The maximum gap near the Fermi level of phosphorus-doped crystals that contain selenium: a screening

The task: among 10 phosphorus-doped crystals that contain selenium, find a crystal with a maximum gap near the Fermi level of 0.409 eV, within 0.050 eV. VASP 6.6.1 with LDA calculates one candidate after another. We know the distance to the site's neighbours of each candidate from earlier calculations, and the table shows these values.

```
candidate   crystal structure                                                               defect  mean distance to neighbours (Å)
HfSeS                    P3m1  P-doped, +1.5% biaxial strain in the (0001) plane, cell of 27 atoms                            2.541
ZnCdSeS                  P3m1                                            P-doped, cell of 32 atoms                            2.329
Cd2TeSe                 P-4m2                                            P-doped, cell of 32 atoms                            2.462
SiSeS                       –                                     P-doped, sheet, cell of 36 atoms                            2.302
Zn4CdSe2S3                R3m                                            P-doped, cell of 30 atoms                            2.276
Zn8SeS7                  P3m1                                            P-doped, cell of 48 atoms                            2.270
Sb2Te2Se                    –                                     P-doped, sheet, cell of 20 atoms                            2.882
CdSe              zinc blende                                            P-doped, cell of 32 atoms                            2.458
Sn4SeS7                   R3m                                            P-doped, cell of 24 atoms                            2.569
Zn4SeS3                  P3m1                                            P-doped, cell of 32 atoms                            2.275
```

Earlier results for phosphorus-doped crystals that contain selenium show that those with a larger distance to the site's neighbours mostly have a smaller maximum gap near the Fermi level, and this guides the choice of the next candidate.

A first calculation for P-doped ZnCdSeS yields 0.826 eV.

Too high, so we pick a crystal with a larger distance to the site's neighbours, namely P-doped Cd2TeSe at 2.462 Å. It yields 0.375 eV.

With this result, the search has found the crystal it needs.